**Setting the mean nearest-neighbour distance of AlPt (P2_13) by varying the pressure**

The question is which pressure gives AlPt (P2_13) a mean nearest-neighbour distance of 2.584 Å, with a tolerance of 0.002 Å. PET-OMAD-S calculations in UPET 0.3.1 settle it. The choice is limited to 0, 2.5, 5 and 7.5 GPa, since calculations are possible at these settings and at no others.

Starting at 0 GPa, the result is 2.595 Å. It is known that pressure usually brings the atoms closer together. Because the current value is too high, the next run used 5 GPa and obtained 2.574 Å. By a straight line through the last two runs, the target lies at about 2.6 GPa. Taking the nearest setting, 2.5 GPa, the result is 2.584 Å. That result is within the tolerance, and the search stops after three runs.